We want the minimum direct gap of MgGeN2 (Pna2_1) at 4.60 eV, within 0.01 eV, and need the strain along [010] under uniaxial stress that gets us there. Method: GLLB-SC, program: GPAW 26.7.0. Structures come from an earlier relaxation with PBEsol. The available settings are limited to 0, +1, +2 and +3 %, and the answer must be sought among these.

The first run, at 0 %, gives 4.71 eV.

Since the first run already used an extreme setting and its value was too high, the search can only move one way. +2 % is next and gives 4.60 eV. Good enough. At +2 % the result is 4.60 eV, so we stop here after two runs.